**Screening point defects in crystals that contain oxygen for a given change in volume per atom**

Here 8 point defects in crystals that contain oxygen are screened for a change in volume per atom of 2.23 %, within 0.30 %. The change in volume per atom of each candidate is computed separately with r2SCAN in VASP. The table below lists the distance to the site's neighbours for each candidate. The values come from earlier calculations.

| candidate | crystal structure | defect | mean distance to neighbours (Å) |
|---|---|---|---|
| PbO2 | rutile | 12.5% C | 2.2882 |
| TaNb2VO10 | Amm2 | 25% Ti | 1.8961 |
| TiGa4O8 | C2/m | Br-doped, cell of 26 atoms | 2.4738 |
| Ag5Pb2O6 | P-31m | Bi-doped, cell of 26 atoms | 2.3321 |
| Ba2ZrSnO6 | P4/mmm | Nb-doped, cell of 40 atoms | 2.0133 |
| ScTaPb2O6 | Pmm2 | 16.7% Cl | 2.8553 |
| Sr3P2O8 | R-3m | 3.12% F | 2.2218 |
| KLiNb2O6 | C2 | Ti-doped, cell of 30 atoms | 1.9513 |

Earlier results for point defects in crystals that contain oxygen show that those with a larger distance to the site's neighbours mostly have a larger change in volume per atom. This guides the choice of candidates.

Nb-doped Ba2ZrSnO6 is calculated first. The result is 0.28 %.

Being below the target, this calls for a candidate with a larger distance to the site's neighbours. Sr3P2O8 with 3.12% F, at 2.2218 Å, gives 1.31 %.

A straight line through the last two results puts the target at a distance to the site's neighbours of about 2.4080 Å. Of the crystals left, Br-doped TiGa4O8 comes nearest (2.4738 Å) and gives 8.17 %.

A straight line through the last two points indicates a distance to the site's neighbours of about 2.2556 Å, and PbO2 with 12.5% C, whose distance to the site's neighbours of 2.2882 Å is the nearest among the rest, returns 4.58 %.

The search ended after four runs without a match. The results so far and the rule that guided the search place the wanted crystal at a distance to the site's neighbours between 2.2218 Å and 2.2882 Å. None of the untried candidates has a distance to the site's neighbours in that interval. The closest result was that of Sr3P2O8 with 3.12% F, at 1.31 %.